## Biaxial strain in the (001) plane as a control on the mean nearest-neighbour distance of WMoO6 (Pm)

Using rev-vdW-DF2 in VASP, we look for the biaxial strain in the (001) plane that brings the mean nearest-neighbour distance of WMoO6 (Pm) to 1.7917 Å, within 0.0005 Å. The answer has to come from a fixed set of settings, because runs are possible only at 0, +1.2, +2.4 and +3.6 %.

We start with +3.6 % and obtain 1.7956 Å.

So far the result is too high. We know that stretching a crystal usually moves its atoms apart. This points us to +1.2 %, and the run there gives 1.7900 Å.

If we draw a straight line through the last two results, it hits the target near +1.9 %. At +2.4 %, the nearest setting, we obtain 1.7927 Å.

We find no setting within the tolerance. The results for +1.2 % and +2.4 % enclose the target, 1.7917 Å, and +2.4 % lies closest at 1.7927 Å. Drawing a straight line between the two, we estimate the target at about +2.0 %.